# On the biaxial strain in the (100) plane required for a specified volume per atom in SnSiO4 (P2)

The question considered here is which biaxial strain in the (100) plane brings the volume per atom of SnSiO4 (P2) to 13.75 Å³, to within 0.03 Å³. It is answered by calculations in VASP with PBEsol. Runs were possible at -1.6, -0.8, 0, +0.8 and +1.6 % only, and the discussion below is confined to these settings.

At 0 %, the initial calculation yields a value of 13.99 Å³. At −1.6 %, the calculation gives 13.69 Å³. This setting was selected because the preceding value was too high and because stretching a crystal usually gives it more volume.

The target falls between the values obtained at −1.6 % and at 0 %. A run at −0.8 %, lying between them, yields 13.84 Å³. A linear interpolation between the results for −1.6 % and −0.8 % suggests that the target of 13.75 Å³ would be reached at approximately −1.28 %. These two settings are neighbours, however, and neither yields a result within the tolerance, so the search ends without a match. The closer of them is −1.6 %, with 13.69 Å³.